Here we look for a crystal among 13 crystals of space group P-3m1 with a formation energy of -3.048 eV/atom, within 0.100 eV/atom, calculating the formation energy with MACE-MPA-0 in MACE candidate by candidate. The table below lists the mean nearest-neighbour distance of each candidate, taken from earlier calculations.

```
candidate	mean nearest-neighbour distance (Å)
Ni6Cu2AuSn3	2.571
In3Te2S	2.995
CuPdSn2	2.695
YSc2BiO6	2.128
Y2ScN3	2.379
Lu3Sb2S	2.899
ZnFe2HgSb4	2.649
La2SeO2	2.545
GeSn2Te3	3.109
CoCuPd	2.599
TiSiO4	1.699
Li2ScInO4	1.896
Cd5HgS6	2.753
```

As a guide, earlier results show that crystals of space group P-3m1 with a larger mean nearest-neighbour distance mostly have a higher formation energy.

A first calculation for Ni6Cu2AuSn3 yields a formation energy of -0.126 eV/atom. Since the result is above the target, a crystal with a smaller mean nearest-neighbour distance comes next. TiSiO4, at 1.699 Å, gives -2.991 eV/atom. This crystal is within the tolerance, and the search is complete.